## Finding the biaxial strain in the (10-10) plane at which IrRu6 (P-3m1) reaches a given mean nearest-neighbour distance

At what biaxial strain in the (10-10) plane does the mean nearest-neighbour distance of IrRu6 (P-3m1) reach 2.6546 Å, to within 0.0020 Å? We answer this with calculations using r2SCAN in VASP. The setting cannot be varied freely here, because results can be obtained at -0.8, 0, +0.8 and +1.6 % and at no other values.

Starting at +1.6 %, we find 2.6635 Å.

At this stage the value is too high. It is known that stretching a crystal usually moves its atoms apart, and so the setting +0.8 % should bring the value closer to the target. The run gives 2.6543 Å.

The result lies within the tolerance, and the search for 2.6546 Å is complete after two runs.

By interpolation between the runs, the exact target of 2.6546 Å corresponds to about +0.826 %.